### Finding a crystal with a chosen volume per atom among crystals of space group P6/mmm

Among 13 crystals of space group P6/mmm, I want one whose volume per atom is 28.1 Å³, within 0.7 Å³. I run PBE in VASP, one candidate after another. The mean atomic mass of each candidate is already known:

\begin{tabular}{lr}
\hline
candidate & mean atomic mass (u) \\
\hline
Al2Au & 84 \\
PbB10 & 29 \\
HoNb2As3 & 96 \\
Si2P & 29 \\
Y2Ge & 83 \\
Y2SiO & 55 \\
Sn2TeO3 & 69 \\
CrB3S2 & 25 \\
Mo2S & 75 \\
Ca & 40 \\
Sr2W & 120 \\
NaMoH4 & 20 \\
BeSe3 & 61 \\
\hline
\end{tabular}

For crystals of space group P6/mmm, I know from earlier results that the volume per atom is mostly larger when the mean atomic mass is higher. I pick candidates accordingly. Starting with Y2Ge: 24.3 Å³. That is below the target. Next is HoNb2As3, with a higher mean atomic mass of 96 u. Result: 20.5 Å³. The result for HoNb2As3 moved away from the target, against the rule of thumb. So the mean atomic mass is not all that counts. I continue. To bring the value up, Sr2W is chosen for its higher mean atomic mass of 120 u. It yields 27.9 Å³. That is the crystal sought. I needed three runs to find it.